The search covers 9 films that contain strontium and looks for an ionisation energy of 5.781 eV, allowing 0.100 eV. Candidates are calculated singly with r2SCAN, using the unnamed code.

For each candidate, the band gap is known from previous calculations. The values are as follows.

| candidate | crystal structure | film | band gap (eV) |
|---|---|---|---|
| SrCl2(100) | Pnnm | 9.9 Å | 5.7 |
| Sr2NF(001) | – | 13 Å, F at the surface | 1.2 |
| SrAlGaSe4(101) | P4/nbm | 4.8 Å | 2.8 |
| BaSrO2(11-20) | R-3m | 9.6 Å | 1.9 |
| SrAgBiSe3(010) | P2_1/m | 10.4 Å | 1.7 |
| Sr2TiO4(100) | I4/mmm | 5.8 Å | 2.3 |
| Ba6Sr5Ca4S15(100) | – | 11 Å, Ca at the surface | 2.0 |
| Sr2HfSiO6(110) | Fm-3m | 5.5 Å | 2.0 |
| SrTiO3(100) | I4/mcm | 11.0 Å | 2.9 |

Earlier results for films that contain strontium indicate that a larger band gap mostly goes with a higher ionisation energy, and the workflow uses this to choose among the candidates.

1. The search starts with SrCl2(100), and the calculation gives 7.772 eV.
2. Since the result lies above the target, a crystal with a smaller band gap is taken next: SrTiO3(100), at 2.9 eV, which gives 6.512 eV.
3. A straight line through the last two results puts the target at a band gap of about 1.3 eV. Of the remaining candidates, Sr2NF(001) comes closest with 1.2 eV, and it gives 2.495 eV.
4. A linear estimate based on the last two results points to a band gap of about 2.6 eV, so SrAlGaSe4(101), whose band gap of 2.8 eV is nearest among those left, is calculated next. It gives 5.835 eV.

With this value the crystal meets the requirement, and no further candidates need to be calculated.